### Screening of crystals that contain nitrogen for a chosen minimum optical phonon frequency

Among 9 crystals that contain nitrogen, I searched for one whose minimum optical phonon frequency is 82.05 cm⁻¹ to within 9.00 cm⁻¹. Each candidate was calculated separately with PBE in VASP 6.6.1.

I start from the volume per atom of the candidates, which earlier calculations have already determined. The values are listed below.

```
candidate  structure  volume per atom (Å³)
GaInB2N4       P-42m                  9.40
BC2N            Pmm2                  5.93
ScAl2N3       Cmc2_1                 11.75
AlGa2BiN4         Pm                 13.41
Si3N4          Fd-3m                  8.43
Al3As2N        I-4m2                 18.17
Sr2NCl          R-3m                 23.57
GaInN2           R3m                 13.91
Ga3AlN4         Cmmm                  9.43
```

For crystals that contain nitrogen, earlier results show that a larger volume per atom mostly goes with a lower minimum optical phonon frequency, and I choose the next candidate on that basis. Starting candidate: Ga3AlN4, result 146.94 cm⁻¹. Since the value exceeds the target, I took ScAl2N3, whose volume per atom is larger at 11.75 Å³. The result was 206.89 cm⁻¹. Contrary to the rule of thumb, ScAl2N3 lies further from the target. The volume per atom is evidently not all that counts, and I went on with further candidates. To bring the value down, I picked AlGa2BiN4, with a larger volume per atom (13.41 Å³), and got 82.67 cm⁻¹. With this result inside the tolerance, I have found the crystal, after three runs.